# Picking a crystal from crystals that contain lead to match a set minimum direct gap

I want to find, among 10 crystals that contain lead, one with a minimum direct gap of 1.3 eV within 0.1 eV. Each candidate is calculated separately with HSE06@PBE in GPAW. I took the crystal structures from earlier relaxations with PBE.

I use the known mean atomic mass of the candidates, given in the following table.

```
candidate,structure,mean atomic mass (u)
BaSn2PbO6,P4/mmm,67.79
PbBrCl,P4/nmm,107.52
Pb2B2O5,P-1,57.34
BaPbSeS,R3m,113.89
GePbB2O6,R-3,39.74
Pb6Te5Se,C2/m,163.35
SrHf2PbO6,Amm2,74.78
PbIBr,P4/nmm,138.00
ZrHfPb2O6,P4/mmm,78.01
ZrPbS3,P4mm,78.92
```

Among crystals that contain lead, a higher mean atomic mass has mostly gone with a smaller minimum direct gap in earlier results, and this guides my choice.

I begin with Pb2B2O5 and get a minimum direct gap of 4.0 eV.

The value is too high, so the next candidate is PbIBr, with a higher mean atomic mass of 138.00 u. It yields 2.6 eV.

To bring the value down I need a higher mean atomic mass, so I calculate Pb6Te5Se (163.35 u) and find 1.1 eV.

Answer: no match found. Going by the results so far and the rule I followed, the mean atomic mass of the wanted crystal should lie between 138.00 u and 163.35 u. No untried candidate falls in this interval. The nearest value came from Pb6Te5Se, with 1.1 eV.